**Finding a target estimated Vickers hardness among crystals that contain aluminium**

Target: estimated Vickers hardness equal to 11.6 GPa within 0.4 GPa, among 17 crystals that contain aluminium. Method PBEsol, code VASP, one candidate per run. Known bulk moduli from earlier calculations, per candidate:

```
candidate	bulk modulus (GPa)
Al3GaAs2P2 (Pm)	78.37
Al2Ga2InP5 (I-4m2)	81.57
Al3BSb4 (P-4m2)	61.46
AlGaB2N4 (Cm)	260.00
Al4SbAs3 (I-42m)	66.71
Al3GaAs3P (R3m)	75.11
Al3In2As5 (R3m)	64.78
Al3GaSb3P (Cm)	59.11
Al3In3SbAs3P2 (P31m)	64.24
AlB2Sb3 (I-4m2)	81.75
AlIn3SbAsP2 (Cm)	60.15
Al3GaSb2As2 (R3m)	59.36
AlGa3SbAs3 (R3m)	65.02
AlGa2PN2 (I-4m2)	142.86
Al2GaInN4 (P-42m)	179.31
Al2In2As3P (Pmm2)	66.71
AlB2As3 (P3m1)	102.54
```

Among crystals that contain aluminium, a higher bulk modulus has mostly gone with a higher estimated Vickers hardness in earlier results, so the search uses that.

I started with AlGa3SbAs3. Result: 5.8 GPa.

That is below target. Next is AlGa2PN2, with a higher bulk modulus of 142.86 GPa. Result: 11.7 GPa.

That is close enough to 11.6 GPa to be within the tolerance, so this crystal is the one sought.